Tuning the density of BaSrTi2O6 (R3m) by varying the biaxial strain in the (0001) plane

At which biaxial strain in the (0001) plane does the density of BaSrTi2O6 (R3m) come to 5.623 g/cm³, within 0.010 g/cm³? We answered this with PET-MAD-S 1.6 calculations in UPET. Only -3, -2, -1 and 0 % are available as settings for the runs.

We started at 0 %. This gives 5.535 g/cm³. The current result is too low. Because stretching a crystal usually lowers its density, the search moved to −1 %, which gave 5.627 g/cm³. The target was 5.623 g/cm³, and this result is within the tolerance. The search ended after two runs.